Screening crystals of space group P-1 for a chosen band gap

The question in this part is which of 13 crystals of space group P-1 has a band gap of 6.366 eV, within 0.200 eV, where the band gap is calculated for one candidate at a time with LAK in VASP. All calculations were done on structures that had previously been relaxed with r2SCAN.

The mean atomic mass of every candidate is already known and is listed in the table below.

| candidate | mean atomic mass (u) |
|---|---|
| HfTiTa4Nb2C8 | 77 |
| V2AlBiO8 | 39 |
| SrGe2O5 | 39 |
| ZrTa8Nb | 163 |
| NaSb3H2O9 | 36 |
| WSnTe2Se2 | 119 |
| TaNbW2Si8 | 72 |
| NaP3H2O9 | 17 |
| YSc6GaN8 | 34 |
| HfTiTaRuO8 | 53 |
| AlCu | 45 |
| BaGe2O5 | 45 |
| NaAs3H2O9 | 26 |

Previous results for crystals of space group P-1 reveal a tendency for a higher mean atomic mass to accompany a smaller band gap, and the candidates were chosen with this in mind.

I started with TaNbW2Si8, and its band gap comes out as 0.000 eV.

The result is too low, which points to a lower mean atomic mass. The next candidate is therefore NaP3H2O9, with a mean atomic mass of 17 u, and it gives 6.484 eV.

This is close enough to the target of 6.366 eV, so this crystal is the one that was sought, found after two runs.